To find the shear strain between [001] and [110] at which the mean nearest-neighbour distance of TaNbRu6 (P4/mmm) comes to 2.723 Å (within 0.002 Å), I ran PBEsol calculations in VASP. Settings other than 0, +1.2, +2.4 and +3.6 % could not be run, so only those values are covered.

First try: +2.4 %, which gives 2.701 Å.

That is too low, and one run doesn't show which way to go, so the second run is at +1.2 %. It gives 2.713 Å.

Linearly, the last two runs point to about +0.2 %. I used 0 %, the nearest setting, and got 2.724 Å.

Close enough: the result is within tolerance, and three runs were needed in total.